At which share of C replaced by Si does TaC (rock salt) have a density of states near the Fermi level of 0.315 states/eV per atom? Tolerance 0.010 states/eV per atom. Runs use PBE in GPAW 26.7.0. The available settings are 0, 25, 50, 87.5 and 100 %. Nothing in between can be run.

First calculation at 100 % gives 0.609 states/eV per atom. The first run used the setting at one end of the range. Its value was too high. Only settings on one side are left, so 87.5 % is next. It gives 0.489 states/eV per atom. Right direction, not far enough. Next: 50 %. It gives 0.461 states/eV per atom. Good direction. Not enough. Tried 0 %: 0.309 states/eV per atom. Close enough to 0.315 states/eV per atom. Search done after four runs.